Our task is to find the share of As replaced by Sb for which the mean nearest-neighbour distance of In2AsP (P3m1) comes to 2.6280 Å, allowing a deviation of 0.0030 Å. The calculations are done with PBE in the unnamed code. The calculations can only be run at the following settings: 0, 33.3, 66.7 and 100 %.

We begin at 100 % and obtain 2.6612 Å. We started at the edge of the range of settings. That result was too high, which left only the settings on one side as candidates. Of these, 66.7 % came next, with a result of 2.6448 Å. A straight line through the last two runs reaches the target at about 33 %. The nearest available setting is 33.3 %, which gives 2.6275 Å. This result meets the target within the tolerance, so we stopped the search at this point.

Here are the same runs again as a table, in the order in which they were made.

```
share replaced (%),mean nearest-neighbour distance (Å)
100,2.6612
66.7,2.6448
33.3,2.6275
```